Exercise: at which pressure does the basal-plane Drude plasma energy of Ti (P6/mmm) reach 3.467 eV, within 0.030 eV? We answer this with PBEsol calculations in the unnamed code. Consider only 0, 4, 8 and 12 GPa, since runs at any other setting are not possible here.

The run at 0 GPa returns 3.255 eV. At the outermost setting the value is too low. The remaining candidates all lie on one side, and the next is 4 GPa. This run gives 3.478 eV. This meets the target of 3.467 eV within the tolerance. The search ends after two runs.